This section searches for the pressure at which BaAgBi (P6_3/mmc) has a lattice parameter a of 5.0167 Å, within 0.0020 Å. The runs use PET-OMat-S in UPET 0.3.1. Results are available for 0, 0.5, 1 and 1.5 GPa, and nowhere in between.

Starting at 0 GPa gives a value of 5.0515 Å. So far the result is too high, and pressure usually shortens the lattice parameters. This points to 1 GPa as the next setting. It gives 5.0295 Å. By a linear estimate from the last two runs, the target lies at about 1.58 GPa. Running at 1.5 GPa, the nearest available setting, gives 5.0177 Å. This is within the tolerance, so the search ends here.